Which biaxial strain in the (110) plane gives Ba2HfTiO6 (P4/mmm) a strain normal to the plane of 0.71 %, within 0.10 %? We find out by calculation with CHGNet 0.3.0 in the chgnet package. Runs are available only at -1.6, -0.8, +0.8 and +1.6 %.

First run: at -1.6 %, the result is 1.30 %. So far the value is too high. We know that a crystal that is stretched in a plane usually gets thinner across it. The search therefore moves to -0.8 %. The result is 0.64 %. This meets the target. At -0.8 %, the value is 0.64 %. The search took two runs.